We look for the biaxial strain in the (001) plane that gives WMo (Cmm2) a mean nearest-neighbour distance of 2.7239 Å, within 0.0010 Å. Each run is an EAM calculation in LAMMPS 22 Jul 2025. Runs were possible at a fixed set of settings only. These were 0, +1, +2 and +3 %.

A first calculation at 0 % gives 2.7364 Å.

The search began at an extreme setting. The result came out too high. Only settings on one side can bring it down, so +1 % is next. The new value is 2.7322 Å.

A linear estimate puts the target at roughly +3.0 %. We try +3 %, the nearest setting, and get 2.7204 Å.

Fitting a straight line to the last two runs gives about +2.4 %. So the next run is at +2 %. It gives 2.7263 Å.

Between +2 % and +3 % there are no other settings to try. Their results fall on either side of 2.7239 Å, but neither is close enough. The nearer one is +2 %, which gives 2.7263 Å. A straight line between the two results crosses the target at about +2.4 %.